**Searching crystals with the spinel structure for a chosen elastic constant C44**

Here is our question. Which of 13 crystals with the spinel structure has an elastic constant C44 of 97.1 GPa, within 3.0 GPa? We calculate the elastic constant C44 for one candidate at a time, using PBE in VASP.

The next table shows one known value per candidate. It is the volume per atom, taken from earlier calculations.

```
candidate,volume per atom (Å³)
Sc2ZnO4,12.248
MgIn2O4,13.241
Zn2SnO4,12.043
Al2CdTe4,30.084
In2CdSe4,27.696
Y2CdSe4,29.351
Mg2SnO4,11.623
Mg2PbO4,12.335
Sc2CdO4,13.413
In2CdO4,14.511
Li2CdCl4,22.284
Lu2ZnS4,22.738
ZnIn2O4,13.255
```

Here is a useful pattern from earlier results. Among crystals with the spinel structure, the elastic constant C44 is mostly lower when the volume per atom is larger. This guides the search. The first candidate is Zn2SnO4. Its elastic constant C44 comes out as 72.2 GPa. The value lies below the target. The next candidate should have a smaller volume per atom. Mg2SnO4 has 11.623 Å³, and it gives 96.0 GPa. This crystal fits. The search is over.